**Finding a target formation energy among crystals of space group F-43m that contain oxygen**

The runs below search 13 crystals of space group F-43m that contain oxygen for one whose formation energy is -0.9573 eV/atom, allowing 0.0700 eV/atom either way. Each run covers one candidate and uses PBEsol in VASP. Listed below is the mean nearest-neighbour distance for each candidate, known from calculations carried out earlier.

| candidate | mean nearest-neighbour distance (Å) |
|---|---|
| ZnCr4CoO8 | 1.97 |
| NaClO4 | 1.72 |
| Mn5ZnO8 | 1.94 |
| KLaSnBiO6 | 2.23 |
| Mg4ZrSnO8 | 2.01 |
| CaMgCr4O8 | 2.00 |
| BaCaMgTeO6 | 2.12 |
| ZnCdRh4O8 | 2.04 |
| Ni5CuO8 | 1.91 |
| Fe4CoCuO8 | 1.90 |
| Mg4TeO7 | 1.91 |
| BaSrMnWO6 | 2.13 |
| MgCo4NiO8 | 1.90 |

Within crystals of space group F-43m that contain oxygen, previous results show an opposite trend between the two properties: as the mean nearest-neighbour distance increases, the formation energy mostly decreases. The next candidate is chosen with this in mind.

KLaSnBiO6 is calculated first, with a result of -1.8523 eV/atom. The last result is too low, so a crystal with a smaller mean nearest-neighbour distance is next: ZnCdRh4O8, whose mean nearest-neighbour distance is 2.04 Å. It gives -0.9478 eV/atom. This is the crystal that was looked for, found after two runs.